This entry searches for the share of Ca replaced by Mg at which the volume per atom of CaF2 (fluorite) is 12.0 Å³, allowing 0.2 Å³. LDA calculations in SIESTA 5.4.2 supply the values. Runs are possible only at the following settings: 0, 25, 50, 75 and 100 %.

At 0 % the result is 12.7 Å³. The value from the first run, taken at an end of the range, was too high. The settings left to try all lie on the same side of it. Of these, 50 % is next, with a result of 11.2 Å³. Linearly, the last two runs point to about 23 %. The run at 25 %, as close as the settings allow, gives 11.9 Å³. The target of 12.0 Å³ is now met within the tolerance, so the search ends after three runs.